For ZrTiSi2 (Pmc2_1), we look for the strain along [100] under uniaxial stress that brings the volume per atom to 15.617 Å³, within 0.010 Å³. Each setting is calculated with LDA, using VASP. Possible runs are restricted to the settings -2, -1, 0, +1 and +2 %.

Run 1 is at 0 %. It gives 15.740 Å³. So far the result is too high. From physics we know that stretching a crystal usually gives it more volume. Following that, the next run is at -2 %, which gives 15.616 Å³. That is close enough to the target 15.617 Å³, and the search ends after two runs.